To find out at which biaxial strain in the (100) plane the density of LiSbSe2 (I4_1/amd) equals 4.88 g/cm³ within 0.01 g/cm³, a series of PBE runs was made in SIESTA. We only have calculations at -1.5, -0.75, 0, +0.75 and +1.5 %, so those are the settings to choose from.

At -0.75 %, the first result is 5.01 g/cm³. The value so far is too high. Since stretching a crystal usually lowers its density, the next setting to try is 0 %, which gives 4.94 g/cm³. A straight line through the last two runs reaches the target at about +0.64 %. The nearest available setting is +0.75 %, which gives 4.88 g/cm³. This is close enough to the target of 4.88 g/cm³, and the search ends after three runs.